The aim is to find the strain along [100] under uniaxial stress at which MoAsP (Cmc2_1) has a density of 7.19 g/cm³, within 0.01 g/cm³. The density is calculated with PET-OMAD-S in UPET. Calculations are available only at 0, +1.2, +2.4 and +3.6 %.

The search begins at +2.4 %, with a result of 7.15 g/cm³.

So far the value is too low. The next setting, +1.2 %, is chosen on the side indicated by the fact that stretching a crystal usually lowers its density, and it gives 7.19 g/cm³. With this result inside the tolerance, the search is complete after two runs.